### Crystals that contain aluminium with a given elastic constant C11

Which of 10 crystals that contain aluminium has an elastic constant C11 of 292 GPa, within 8 GPa? The elastic constant C11 is calculated for one candidate at a time with PBE+D3(BJ) in CP2K. Earlier calculations give the following volumes per atom for the candidates.

| candidate | structure | volume per atom (Å³) |
|---|---|---|
| LiAlAg2 | Heusler | 15.005 |
| AlInS3 | P6_3/mmc | 20.533 |
| AlN | zinc blende | 10.393 |
| Al2GaSb2As | P3m1 | 27.236 |
| Al2GaInO6 | R3 | 9.870 |
| Al2SbAs | P-4m2 | 25.829 |
| BaAlSi | P-6m2 | 27.044 |
| AlGaIn2Sb4 | R3m | 32.313 |
| Al2AsP | R3m | 21.517 |
| InAlN2 | P-4m2 | 12.944 |

Earlier results for crystals that contain aluminium show that those with a larger volume per atom mostly have a lower elastic constant C11, which guides the choice of candidates.

For BaAlSi, the first candidate, the elastic constant C11 comes out as 124 GPa. To raise the result, LiAlAg2, with a smaller volume per atom of 15.005 Å³, is calculated next: 114 GPa. The value for LiAlAg2 runs against the expected trend, and volume per atom alone does not determine the outcome. To raise the result, Al2GaInO6, with a smaller volume per atom of 9.870 Å³, is calculated next: 383 GPa. From the last two results, a linear estimate gives a volume per atom of about 11.607 Å³. The closest candidate left is AlN (10.393 Å³), which gives 286 GPa. The search ends here, as this crystal fulfils the requirement.